### Biaxial strain in the (0001) plane as a control on the volume per atom of Ge3N4 (P31c)

I now ask what biaxial strain in the (0001) plane brings the volume per atom of Ge3N4 (P31c) to 12.066 Å³, allowing a tolerance of 0.020 Å³. To find out, I carried out a series of PET-OMAD-S calculations in UPET 0.3.1. The available data are limited to the settings -2.4, -1.6, -0.8 and 0 %.

At 0 %, the starting point, the result is 12.444 Å³. It is known that stretching a crystal usually gives it more volume. With the current value too high, this points me towards −1.6 %, where the result is 12.180 Å³. From the last two runs, a linear estimate puts the target at roughly −2.29 %. At −2.4 %, the nearest available setting, the result is 12.055 Å³. With this result inside the tolerance, no further runs are needed. The search took three runs.